## Selecting one of the crystals that contain tin by its band gap

The question is which of 13 crystals that contain tin has a band gap of 3.9 eV, within 0.2 eV. I calculate the band gap with HSE03 in VASP, one candidate at a time. All structures used here had already been relaxed with PBEsol. The table below gives the known mean atomic mass of each candidate.

```
candidate    structure  mean atomic mass (u)
Cd2SnPb2S5         R3m                    92
ZrSi3Sn2O12         P1                    34
Sn3As2           Pn-3m                   101
SnSiO4           F-43m                    35
BeSnS2           P-4m2                    48
SnSiO4            P321                    35
CdSn3Te3Se        Pmmm                   116
Cs2SnI6          Fm-3m                   127
SnTe         rock salt                   123
KSn2BiO6        P4/mmm                    58
Ge3Sn3N8            Pm                    49
Si4GeSnO12          C2                    28
TiSnPb2O6       P4/mmm                    68
```

Earlier results for crystals that contain tin show that those with a higher mean atomic mass mostly have a smaller band gap. This relation guides the choice among the candidates. First run: Cs2SnI6, giving 0.5 eV. Since the result is below the target, I picked a crystal with a lower mean atomic mass: KSn2BiO6, at 58 u. It gives 3.1 eV. The value lies below the target, which points to a lower mean atomic mass. The next candidate is BeSnS2, with 48 u, and it yields 0.0 eV. The result for BeSnS2 moved away from the target, against the rule of thumb, so mean atomic mass is not the only factor. I continue the search. Since the result is below the target, I picked a crystal with a lower mean atomic mass: Si4GeSnO12, at 28 u. It gives 5.3 eV. A straight line through the last two results puts the target at a mean atomic mass of about 33 u. Of the remaining candidates, ZrSi3Sn2O12 comes nearest (34 u), and it gives 3.9 eV. The result meets the target value 3.9 eV, so this is the crystal I was looking for.